Finding the strain along [0001] under uniaxial stress that gives MnCo (WC type) a chosen uniaxial stress

We vary the strain along [0001] under uniaxial stress for MnCo (WC type). The goal is a uniaxial stress of 7.66 GPa, within 2.00 GPa. The calculations use PBEsol in VASP 6.6.1. The runs are limited to -3, -1.5, +1.5 and +3 %.

A first run at -1.5 % gives -8.02 GPa. Our value is too low. It is known that more stretching needs more tensile stress. This points to +3 % as the next setting. With +3 %, the value is 14.71 GPa.

Draw a straight line through the last two results. It meets the target near +1.6 %. The closest setting we can use is +1.5 %, which gives 7.60 GPa. The tolerance is met. The search took three runs in total.